### Finding a crystal with a chosen density among crystals of space group F-43m that contain platinum

The question here is which of 12 crystals of space group F-43m that contain platinum has a density of 11.25 g/cm³, within 0.20 g/cm³. The density is calculated one candidate at a time with MACE-MPA-0 in MACE.

To guide the choice, the table below gives the known mean atomic mass of every candidate.

| candidate | mean atomic mass (u) |
|---|---|
| CuAgPtSn | 121 |
| CdPtRhBi | 155 |
| MnAgPtPb | 141 |
| Mn2CuPt | 92 |
| CsRbPtCl6 | 70 |
| Fe2PtSi | 84 |
| GaCdAgPt | 121 |
| PrInPt4 | 173 |
| LiAlPtSn | 87 |
| NbAlCuPt | 95 |
| CoAuPtSn | 142 |
| MnGaFePt | 94 |

Among crystals of space group F-43m that contain platinum, a higher mean atomic mass has mostly gone together with a higher density in earlier results. The search uses this as a guide.

1. The search begins with CuAgPtSn. Its calculated density is 11.92 g/cm³.
2. The result lies above the target. We therefore move to a lower mean atomic mass and calculate MnGaFePt (94 u), which yields 11.32 g/cm³.

Since this is within the tolerance of the target, no further crystals need to be examined.